Picking one of the crystals of space group Ima2 that contain sulfur by its band gap

Our candidates are 11 crystals of space group Ima2 that contain sulfur. The goal is a band gap of 1.58 eV, within 0.06 eV. Each calculation uses PBEsol in VASP 6.6.1 and covers one crystal.

We do not need to calculate the mean atomic mass. It is known for all candidates:

<table>
<tr><th>candidate</th><th>mean atomic mass (u)</th></tr>
<tr><td>CS2</td><td>25.38</td></tr>
<tr><td>Pb2TeS</td><td>143.51</td></tr>
<tr><td>Zn2SeS</td><td>60.45</td></tr>
<tr><td>ZnCd3SeS3</td><td>72.22</td></tr>
<tr><td>NbAgSO2</td><td>52.97</td></tr>
<tr><td>CdHgS2</td><td>94.28</td></tr>
<tr><td>MgZn2HgSe2S2</td><td>72.21</td></tr>
<tr><td>CdHgSeS</td><td>106.01</td></tr>
<tr><td>Sn2SeS3</td><td>68.76</td></tr>
<tr><td>Hg2TeS</td><td>140.21</td></tr>
<tr><td>Lu2SO2</td><td>82.80</td></tr>
</table>

To choose, we use what earlier results show for crystals of space group Ima2 that contain sulfur. Those with a higher mean atomic mass mostly have a smaller band gap.

First up is NbAgSO2, with a band gap of 1.07 eV.

Too low. The next candidate should have a lower mean atomic mass. We choose CS2, whose mean atomic mass is 25.38 u, and get 1.55 eV.

It meets the target within the tolerance. We have found our crystal.